A search over the pressure for a given density of Ba3ZnP2O (P4/mmm)

The exercise asked at which pressure the density of Ba3ZnP2O (P4/mmm) reached 4.57 g/cm³, within 0.02 g/cm³. Calculations with MACE-MPA-0 in MACE were used to answer it. Calculations were limited to the settings 0, 1.5, 3 and 4.5 GPa.

At 4.5 GPa, the first calculation gave 4.72 g/cm³.

At this stage the value was too high. It is known that pressure raises the density. The search therefore continued with 3 GPa, and the result was 4.57 g/cm³. The result was close enough to 4.57 g/cm³, within the tolerance, and the search stopped here.